At which share of Pb replaced by Sr does the mean nearest-neighbour distance of SnPbO2 (single layer) come to 2.308 Å, within 0.003 Å? We determine this with PBE in VASP. Calculations are possible at 0, 33.3, 66.7 and 100 % and at no intermediate or further settings.

We start at 0 % and obtain 2.291 Å.

A first result below the target at the outermost setting leaves only one direction open. The search therefore turns to 33.3 % and finds 2.295 Å.

This moves toward the target without reaching it, so the next run lies further on, at 100 %. It gives 2.347 Å.

With the target between the values at 33.3 % and 100 %, we choose 66.7 % in between and get 2.307 Å.

The result meets the target within the tolerance, and the search stops after four runs.